Searching crystals of space group Cm for a wanted formation energy

Among 9 crystals of space group Cm, we look for one whose formation energy comes to -1.26 eV/atom, with a tolerance of 0.05 eV/atom. We compute the formation energy candidate by candidate, using WC in SIESTA.

Earlier calculations give the mean nearest-neighbour distance of each candidate, as listed below.

```
candidate    mean nearest-neighbour distance (Å)
GaIn5Sb5P                                  2.690
AlGa3Sb3P                                  2.523
AlGa7Sb3As5                                2.506
Al5SbAs3P                                  2.456
Ga4P3F3                                    2.108
GaIn5Sb4AsP                                2.660
TaNbAl2O8                                  1.869
Si5Ge6Sn                                   2.426
Zn7Te5SeS                                  2.498
```

Earlier results show a trend for crystals of space group Cm. When their mean nearest-neighbour distance is larger, their formation energy is mostly higher as well, so I let this guide the choice.

The search opens with GaIn5Sb4AsP, which gives -0.10 eV/atom.

Because the result is too high, we move to a smaller mean nearest-neighbour distance and choose Si5Ge6Sn (2.426 Å). Its result is 0.04 eV/atom.

Against the rule of thumb, Si5Ge6Sn takes us further from the target. The mean nearest-neighbour distance alone does not decide the outcome, and we go on. To bring the result down, we look for a crystal with a smaller mean nearest-neighbour distance. Ga4P3F3, at 2.108 Å, gives -1.26 eV/atom.

That is close enough to -1.26 eV/atom, and the search ends with this crystal.